The question here is which biaxial strain in the (001) plane brings the strain normal to the plane of K2Li3GaO4 (P2_1/c) to 0.522 %, within 0.100 %. We answer it with PET-OMat-S+D3(BJ) calculations in UPET 0.3.1. Only -1.6, -0.8, +0.8 and +1.6 % are available as settings for the runs.

We start at +1.6 % and get -1.011 %. With the current value too low, we can use a simple physical fact. A crystal that is stretched in a plane usually gets thinner across it. Following this, the search moves to +0.8 % and obtains -0.501 %. Drawing a straight line through the last two results puts the target near -0.80 %. We take -0.8 %, the closest setting on offer, and get 0.516 %. That is close enough, and the search ends.